**Which strain along [11-20] under uniaxial stress gives HfS2 (CdI2 type) the wanted density**

Problem: at which strain along [11-20] under uniaxial stress does the density of HfS2 (CdI2 type) reach 6.16 g/cm³, within 0.01 g/cm³? I answer this with PBE+D3(BJ) calculations in VASP 6.6.1. For the calculations, I am limited to -1, 0, +1 and +2 %.

At +1 % I obtain 6.20 g/cm³.

+2 % is the next setting I try, because the value is too high and stretching a crystal usually lowers its density. It yields 6.16 g/cm³.

With this I have met the target of 6.16 g/cm³ after two runs.